### How to set the thickness of a film with (110) faces so that ZnTe (zinc blende) reaches a chosen ionisation energy

To find the thickness of a film with (110) faces that brings the ionisation energy of ZnTe (zinc blende) to 5.46 eV (within 0.01 eV), I ran a series of r2SCAN calculations with VASP 6.6.1. For this one, runs can be done at 4.4, 8.7, 13.1 and 17.5 Å and nowhere in between.

I started at 4.4 Å, which gives 5.62 eV. Too high on the first try, and that try was already at one end of the range. So the remaining candidates all lie on one side, and the next run uses 13.1 Å, giving 5.42 eV. The results at 4.4 Å and 13.1 Å fall on either side of the target. A run at 8.7 Å, between the two, gives 5.46 eV. That meets the target within the tolerance, and the search ends here.